### The bulk modulus of crystals of space group Pm that contain nitrogen and the search for a target value

Which of 11 crystals of space group Pm that contain nitrogen has a bulk modulus of 189.03 GPa, within 5.00 GPa? To answer this, we run MACE-MPA-0+D3(BJ) calculations in MACE, one candidate at a time. The table below lists the volume per atom for each candidate, taken from earlier calculations.

\begin{tabular}{lr}
\hline
candidate & volume per atom (Å³) \\
\hline
Ga2In2As3N & 21.928 \\
Zr3Si3N8 & 13.532 \\
HfZnAl2N4 & 11.887 \\
ZnGa6SiN8 & 11.170 \\
Y2AlGaIn2N6 & 11.940 \\
ZnAl6SiN8 & 10.453 \\
SiGeSnN4 & 12.524 \\
Sc2AlGaIn2N6 & 10.894 \\
Ba2C2S2IN2Cl & 25.960 \\
ScAl2InN4 & 12.443 \\
ZnIn6SiN8 & 14.626 \\
\hline
\end{tabular}

To choose the next candidate, I rely on earlier results for crystals of space group Pm that contain nitrogen: those with a larger volume per atom mostly have a lower bulk modulus. The first candidate is ScAl2InN4, and its bulk modulus is 155.28 GPa. This is below the target, so we pick a crystal with a smaller volume per atom next: ZnAl6SiN8, with a volume per atom of 10.453 Å³. It gives 188.60 GPa. This matches 189.03 GPa within the tolerance, so the search ends here after two runs.